Objective: find the biaxial strain in the (001) plane at which the density of CoNi3 (Cmmm) reaches 8.99 g/cm³ within 0.02 g/cm³. Each run is an MEAM calculation in LAMMPS 22 Jul 2025. Runs are available only at the following settings: -2, -1, 0, +1 and +2 %.

The initial calculation at 0 % yields 8.89 g/cm³. Because stretching a crystal usually lowers its density, and the value obtained so far is too low, the search moves to -1 %. This run gives 8.99 g/cm³. This value lies within the tolerance around the target of 8.99 g/cm³, so the search stops here.